We sought, among 9 crystals that contain cobalt, a crystal with a formation energy of -0.27 eV/atom, within 0.04 eV/atom. The formation energy was calculated for one candidate at a time with r2SCAN in the unnamed code. The mean nearest-neighbour distance of each candidate, as known from earlier calculations, is listed in the table below.

```
candidate    structure  mean nearest-neighbour distance (Å)
CoPdO2            R-3m                               1.9193
Co3PtSi8          C2/m                               2.3001
Al4CoNi2Cu        Pmmm                               2.4745
In3CoNi2          Cmmm                               2.5834
Co2NiSi6        I4/mmm                               2.2933
TiCo4Mo          F-43m                               2.4485
Co3PdSi2Ge2         Pm                               2.3078
Cs2NaCoF6         R-3m                               2.1978
Al3Co8Si5           P1                               2.2937
```

The choice of the next candidate draws on earlier results for crystals that contain cobalt, in which a larger mean nearest-neighbour distance was mostly accompanied by a higher formation energy.

Starting with Al3Co8Si5, the calculated formation energy is -0.50 eV/atom. This is too low, so a crystal with a larger mean nearest-neighbour distance was chosen next: Co3PdSi2Ge2, with a mean nearest-neighbour distance of 2.3078 Å. It gives -0.28 eV/atom. This crystal is therefore the one sought, and the search ends here.